Using the unnamed code with r2SCAN+D3(BJ)-ATM, candidates among 9 crystals with the zinc-blende structure are calculated one by one until one has a static permittivity of 11.3, within 0.1. From previous calculations, the band gap of each candidate is listed below.

```
candidate  band gap (eV)
ZnSe               1.920
AlP                1.909
ZnS                2.754
BAs                1.367
BP                 1.399
ZnTe               1.861
GaP                1.830
BSb                0.849
BN                 5.009
```

For crystals with the zinc-blende structure, earlier results link a larger band gap with a lower static permittivity in most cases. Candidates are picked with this in mind. The first calculation, for ZnSe, gives 9.3. To bring the value up, BSb is chosen (band gap 0.849 eV, smaller). Result: 11.3. This is the crystal that was looked for, so the search stops here.